**Finding the pressure that gives Ag (bcc) a chosen density**

Task: find the pressure at which Ag (bcc) has a density of 11.17 g/cm³, give or take 0.04 g/cm³. Each run uses AM05 in SIESTA. Bear in mind that the runs are limited to 0, 2.5, 5, 7.5 and 10 GPa.

To begin, we take 0 GPa. This yields 10.55 g/cm³. The current value is too low. It is known that pressure raises the density. This points towards 5 GPa, which gives 10.99 g/cm³. From the last two runs, a linear estimate gives roughly 7.0 GPa. The closest setting we can use is 7.5 GPa. There the value is 11.19 g/cm³. That lies within the tolerance. The search is complete after three runs.